Target electron affinity of Sb2S3 (single layer): scan over biaxial strain in its plane

Calculations with HSE06@PBE in GPAW were run for Sb2S3 (single layer) to find the biaxial strain in its plane giving an electron affinity of 4.342 eV, within 0.010 eV. Structural relaxation had been carried out earlier with PBE, and the relaxed structures were used as given. The available settings were 0, +0.8, +1.6 and +2.4 %, and no runs were made at other values.

At +0.8 %, the first calculation gave 4.256 eV. The value was below the target. Since a single run gave no direction, we tried 0 % next, which gave 4.168 eV. The last two runs, joined by a straight line, pointed to about +1.58 %. The next run was therefore made at +1.6 %, the nearest available setting, and gave 4.347 eV. The value fell within the tolerance around the target of 4.342 eV, which ended the search.